The share of Pb replaced by Mg required for PbSe (rock salt) to have a volume per atom of 20.678 Å³, within a tolerance of 0.500 Å³, is found through a series of LDA calculations in GPAW. Runs can be carried out at 0, 25, 50, 75 and 100 %, and at no other setting.

The first run, at 50 %, gives 24.236 Å³. As the value exceeds the target and the direction of change is not yet known, a further run at 75 % is made. It yields 22.164 Å³. By a linear estimate through the last two points, the target lies at about 93 %. The next run therefore uses 100 % and gives 19.606 Å³. No setting in the available range achieves the target of 20.678 Å³ within the tolerance. The results for 75 % and 100 %, which are neighbours, lie on either side of it. The nearer of the two is 100 %, at 19.606 Å³, and a straight line through both results crosses the target at approximately 90 %.